**Selecting one of the antimony-doped crystals that contain sulfur by its substitution energy**

The task is to find, among 11 antimony-doped crystals that contain sulfur, one with a substitution energy of 0.71 eV ± 0.08 eV. Candidates are calculated one by one with MACE-MPA-0 in MACE 0.3.16. The table below gives the change in volume per atom of each candidate, taken from earlier calculations.

```
candidate,crystal structure,defect,change in volume (%)
Mg4Se3S,Pm-3m,"Sb-doped, cell of 32 atoms",3.261
ZnCd6Se3S4,R3m,"Sb-doped, cell of 42 atoms",1.706
Cd5HgTe5S,P3m1,"Sb-doped, cell of 36 atoms",0.013
Pb6Te2SeS3,P2/m,"Sb-doped, cell of 24 atoms",0.349
CdHgTeS,P2,"Sb-doped, cell of 24 atoms",-0.094
AlAgHg2S4,I-42m,"Sb-doped, cell of 32 atoms",1.597
Hg2TeS,R3m,"Sb-doped, cell of 28 atoms",1.729
Ag2HgSiSe2S2,C2,"Sb-doped, cell of 32 atoms",1.032
Zn2CdS3,P3m1,"Sb-doped, cell of 24 atoms",1.151
Cd2HgS3,Imm2,"Sb-doped, cell of 30 atoms",2.023
MgHg2Te2S,P3m1,"Sb-doped, cell of 24 atoms",3.321
```

For antimony-doped crystals that contain sulfur, earlier results link change in volume per atom and substitution energy. A larger change in volume per atom usually comes with a higher substitution energy. The next candidate is chosen on this basis.

Sb-doped Cd2HgS3 goes first and gives 1.41 eV. The result lies above the target. Next is Sb-doped Ag2HgSiSe2S2, with a smaller change in volume per atom of 1.032 %. It gives 1.05 eV. By a straight line through the last two results, the target lies near a change in volume per atom of 0.096 %. Sb-doped Cd5HgTe5S comes closest among the rest (0.013 %) and gives 1.17 eV. Against the rule of thumb, Sb-doped Cd5HgTe5S moved the result further from the target. The change in volume per atom alone does not settle it. The search continues. The next candidate is Sb-doped CdHgTeS, selected for its smaller change in volume per atom of −0.094 %, since the previous value was too high. Its result is 0.69 eV. This crystal meets the target of 0.71 eV. The search stops here.